Among 8 crystals of space group P6_3/mmc that contain copper, a crystal is sought whose longitudinal speed of sound equals 4.685 km/s to within 0.060 km/s. Candidates are calculated one after the other with PBEsol in the unnamed code.

The following table lists the volume per atom of the candidates, taken from earlier calculations.

```
candidate,volume per atom (Å³)
AlCuO2,9.9
Cu3Sn,13.8
SrCuN,14.7
InCuO2,13.6
CaCuN,13.0
ScInCu,18.1
MgCuP,15.3
GaCuO2,10.9
```

For crystals of space group P6_3/mmc that contain copper, earlier results indicate that the longitudinal speed of sound is mostly lower where the volume per atom is larger. The choice of the next candidate follows this.

The first candidate is AlCuO2, whose longitudinal speed of sound comes out as 7.550 km/s. With the value too high, MgCuP is chosen next for its larger volume per atom of 15.3 Å³. Its result is 5.541 km/s. A straight line through the last two results puts the target at a volume per atom of about 17.6 Å³. Of the remaining candidates, ScInCu comes nearest (18.1 Å³), and it gives 4.707 km/s. Having reached the target after three runs, the search ends with this crystal.